## Tuning the volume per atom of Ga2SeS (Cm) by strain along [100] under uniaxial stress

Calculations with HSE06+D3 in VASP 6.6.1 are used to find the strain along [100] under uniaxial stress at which Ga2SeS (Cm) attains a volume per atom of 25.068 Å³, to within 0.020 Å³. Calculations are available only at the settings -3, -2, -1 and 0 %.

The first run, at -3 %, gives 25.102 Å³. The value from the first run, made at the end of the available range, is too high. The search accordingly moves to the settings that remain on one side, beginning with -1 %, which gives 24.881 Å³. The runs at -3 % and -1 % enclose the target. An intermediate setting, -2 %, gives 25.007 Å³. No setting in the available range achieves the target of 25.068 Å³ within the tolerance. The results for -3 % and -2 %, which are neighbours, lie on either side of it. The nearer of the two is -3 %, at 25.102 Å³, and a straight line through both results crosses the target at approximately -2.6 %.